### Screening crystals that contain tin by effective hole mass

Target: an effective hole mass of 0.168 mₑ, within 0.040 mₑ. The candidates are 9 crystals that contain tin. Their effective hole mass is calculated one by one with PBE in GPAW. The geometries were not relaxed in these runs. They had been relaxed with rev-vdW-DF2 before.

The band gap of every candidate is known from earlier calculations. It is listed below.

```
candidate            band gap (eV)
Ge2Sn2Se3S (Pm)               0.58
Ge3SnI8 (P-6m2)               1.31
CuSn2SbBr8 (P4mm)             0.47
Ge3SnSe4 (Cc)                 0.69
Ge3SnSe2S2 (Pm)               0.76
Sn2Pb2Se3S (Pm)               0.44
SnO (Pmn2_1)                  1.37
Ge3SnSe4 (P-1)                0.67
Sn2SbS2Br3 (Cmc2_1)           0.83
```

Among crystals that contain tin, a larger band gap mostly goes with a larger effective hole mass. Earlier results show this. The choice of candidate follows from it.

Ge2Sn2Se3S is calculated first. Its effective hole mass is 0.255 mₑ.

This lies above the target. The search moves to a smaller band gap. The candidate is CuSn2SbBr8 (0.47 eV), and it gives 1.268 mₑ.

The value for CuSn2SbBr8 lies further off than before. Other things besides the band gap matter. The search proceeds. We're above the target, so we pick Sn2Pb2Se3S, whose band gap of 0.44 eV is smaller. That gives 0.190 mₑ.

That is the crystal looked for. No further candidates are needed.